At which biaxial strain in its plane does the mean nearest-neighbour distance of GaTe (single layer) reach 2.5602 Å, within 0.0020 Å? This is determined by calculations with PBEsol in VASP. No settings other than 0, +0.75, +1.5 and +3 % were considered in the calculations.

The first run, at 0 %, gives 2.5442 Å. The next run used +0.75 %, which gave 2.5492 Å. This setting was chosen on the side indicated by physics, since stretching a crystal usually moves its atoms apart and the preceding value was too low. The target is estimated at about +2.40 % by a straight line through the two latest runs. The nearest setting that can be used is +3 %, and it gives 2.5655 Å. The target is enclosed by the runs at +0.75 % and +3 %. The intermediate setting +1.5 % is therefore used, and 2.5545 Å is obtained. Although 2.5602 Å is bracketed by the results for +1.5 % and +3 %, which are neighbouring settings, neither result is close enough to it. No finer setting is available. The best result is 2.5655 Å, for +3 %, and linear interpolation puts the target at about +2.28 %.